Required share of Mg replaced by Be for a target mean nearest-neighbour distance in Mg2C (antifluorite)

The mean nearest-neighbour distance of Mg2C (antifluorite) depends on the share of Mg replaced by Be. Target: 2.0051 Å, tolerance 0.0400 Å. Each run is an r2SCAN calculation in the unnamed plane-wave code. We can run at 0, 25, 50, 87.5 and 100 % and at no other setting.

The first run is at 87.5 %. It gives 1.9171 Å. Below target. We try 50 % to learn which way to move. It gives 2.1316 Å. No setting meets the tolerance. The target 2.0051 Å lies between the results for 50 % and 87.5 %, two neighbouring settings. Neither is close enough. The nearest is 87.5 %, with 1.9171 Å. A straight line between the two results reaches the target at about 72 %.